The aim is to find the biaxial strain in the (001) plane at which the strain normal to the plane of TiO2 (P4_2/mnm) reaches 0.70 %, within 0.10 %. This is determined by a series of PBEsol calculations in GPAW. Within this study, a crystal can be evaluated at -1.5, -0.75, +0.75 and +1.5 % only.

The search begins at +1.5 %, where the result is −0.91 %. So far the value is too low. It is known that a crystal that is stretched in a plane usually gets thinner across it. The search therefore moves to +0.75 %, and the result is −0.48 %. According to a linear estimate based on the last two runs, the target should be met at about −1.31 %. At −1.5 %, the nearest setting that can be used, the result is 1.06 %. A straight line through the last two results reaches the target at about −0.97 %. The nearest available setting, −0.75 %, gives 0.51 %. The adjacent settings −1.5 % and −0.75 % enclose the target of 0.70 % between their results, and no further setting lies between them. Neither result is within the tolerance. The closest result is that of −0.75 %, 0.51 %, and a straight line between the two reaches the target near −1.01 %.